**Progress report: biaxial strain in the (0001) plane and the mean nearest-neighbour distance of ZnSnN2 (R3m)**

The aim of this search is the biaxial strain in the (0001) plane that brings the mean nearest-neighbour distance of ZnSnN2 (R3m) to 2.0342 Å within 0.0010 Å. All runs use r2SCAN+rVV10 in VASP. For this question I am limited to the settings -2, -1, 0, +1 and +2 %, and I cannot place runs between them.

At 0 % I get 2.0396 Å. The value so far was too high. Since stretching a crystal usually moves its atoms apart, I moved to -1 %, on the side this points to, and obtained 2.0344 Å. That is close enough to the target of 2.0342 Å, and the search ends here.